Among 9 crystals of space group P4/mmm that contain oxygen, I looked for one with a band gap of 3.41 eV within 0.20 eV, calculating the band gap with HSE06 in VASP 6.6.1 for one candidate at a time. The structures used here had been relaxed with LDA in advance. I list below the mean atomic mass of each candidate, which is known in advance.

```
candidate   mean atomic mass (u)
MgZnO2                        30
NaLaTi2O6                     35
TiSnPb2O6                     68
Ba6ZrSnO2                    107
ZrHf2Pb3O9                    81
TiBr2O                        56
Sr2HfSnO6                     57
Sr2ZrSnO6                     48
BaSrPb2O6                     74
```

The choice of candidates was guided by earlier results for crystals of space group P4/mmm that contain oxygen, in which a higher mean atomic mass was mostly accompanied by a smaller band gap. I started the search with MgZnO2, whose band gap came out as 3.65 eV. That is too high. Moving to a higher mean atomic mass, I calculated NaLaTi2O6, whose mean atomic mass is 35 u, and found 3.48 eV. This crystal is therefore the one I was looking for.